At which shear strain ε_xy does the energy above the undeformed crystal of MgS (rock salt) reach 0.9 meV/atom, within 0.2 meV/atom? Calculations with r2SCAN in the unnamed code answer this. Values are available at +0.29, +0.57, +0.86, +1.14, +1.43, +1.71 and +2 %. Other settings have no entries.

At +1.14 %, the first run gives 1.7 meV/atom. The last value was too high. It is known that the energy rises as the crystal is deformed further. The next run therefore uses +0.86 %, and the result is 1.0 meV/atom. The target is met within the tolerance. The search ends after two runs.